Question: for which biaxial strain in its plane is the ionisation energy of ZrSe3 (single layer) equal to 5.198 eV, within 0.020 eV? I settle it with calculations at the PBEsol level in VASP 6.6.1. Only the following settings can be computed: 0, +1.2, +2.4 and +4.8 %.

The first run, at +4.8 %, gives 5.506 eV. Starting from the extreme setting gave a value that is too high, so I move inward to +1.2 %. The result is 5.331 eV.

That moved toward the target but fell short. I continue to 0 % and get 5.203 eV. This satisfies the tolerance, so no further run is needed.